### Crystals of space group R-3c: finding a match for a target minimum direct gap

Which of these 11 crystals of space group R-3c has a minimum direct gap of 6.976 eV, within 0.200 eV? We find out by calculating minimum direct gap for one candidate after another with G0W0@PBE in VASP. The geometries come from an earlier relaxation with PBE.

What we do know up front is the mean atomic mass of every candidate:

```
candidate  mean atomic mass (u)
GaBO3                        26
YAlO3                        33
InF3                         43
CdCO3                        34
MgCO3                        17
ZnCO3                        25
AlF3                         21
TeO3                         44
AlBO3                        17
LaGaO3                       51
GaF3                         32
```

For crystals of space group R-3c, a higher mean atomic mass has mostly gone with a smaller minimum direct gap in earlier results, so that's a useful guide here.

First up is GaBO3: 6.070 eV. Too low. Next is AlF3, whose mean atomic mass is lower at 21 u, and it gives 12.160 eV. From a straight line through the last two results, the target sits at about 25 u in mean atomic mass. Nearest of the remaining candidates is ZnCO3 (25 u), which gives 6.853 eV. That matches the target of 6.976 eV within the tolerance, so this crystal is the one we wanted.